Aim: to find which of 11 crystals that contain aluminium has a formation energy of -0.9398 eV/atom, within 0.0300 eV/atom. The formation energy is calculated with LDA in VASP, one candidate at a time.

Values of mean nearest-neighbour distance from earlier calculations are given for all candidates in the table below.

| candidate | structure | mean nearest-neighbour distance (Å) |
|---|---|---|
| AlAs | zinc blende | 2.4443 |
| Al3NiRhRu | P4mm | 2.5126 |
| Al8NiAg7 | Pm-3m | 2.6411 |
| AlBAsN | P3m1 | 2.0648 |
| AlIn7As2P6 | Pm | 2.4904 |
| AlIn2As2P | Cm | 2.4431 |
| InAlSb2 | R3m | 2.6876 |
| Al2AsP | P-6m2 | 2.5412 |
| Al4NiPt3 | R3 | 2.4916 |
| La2AlBiO6 | C2/m | 2.0421 |
| AlGa5Sb4As2 | C222 | 2.5454 |

The choice is guided by earlier results for crystals that contain aluminium: in most of them, a larger mean nearest-neighbour distance is accompanied by a higher formation energy. InAlSb2 is calculated first, giving a formation energy of -0.1011 eV/atom. Above target. Next: AlIn2As2P, smaller mean nearest-neighbour distance (2.4431 Å). Result: -0.3041 eV/atom. The result exceeds the target. The next candidate therefore has a smaller mean nearest-neighbour distance: AlBAsN (2.0648 Å), which gives -0.4376 eV/atom. Since the value lies above the target, La2AlBiO6 is chosen for its smaller mean nearest-neighbour distance of 2.0421 Å. Its result is -3.0737 eV/atom. No crystal was found to meet the target of -0.9398 eV/atom. According to the rule governing the search and the values obtained so far, the required mean nearest-neighbour distance lies between 2.0421 Å and 2.0648 Å, and none of the untried candidates lies within that span. Closest recorded value: -0.4376 eV/atom, for AlBAsN.